Finding the biaxial strain in the (100) plane that gives AlGa5P6 (Cm) a chosen mean nearest-neighbour distance

For AlGa5P6 (Cm), we look for the biaxial strain in the (100) plane at which the mean nearest-neighbour distance equals 2.342 Å within 0.001 Å. Each run uses PET-OMAD-S in UPET 0.3.1. The setting must come from the list -1, 0, +1 and +2 %, as these are the only values at which a run is possible.

We start the search at 0 %, which gives 2.356 Å. So far the value is too high. Given that stretching a crystal usually moves its atoms apart, the search turns to -1 %, where the calculation yields 2.341 Å.

The result is close enough to the target of 2.342 Å, so no further run is needed. To reach exactly 2.342 Å, interpolation between the runs suggests about -0.93 %.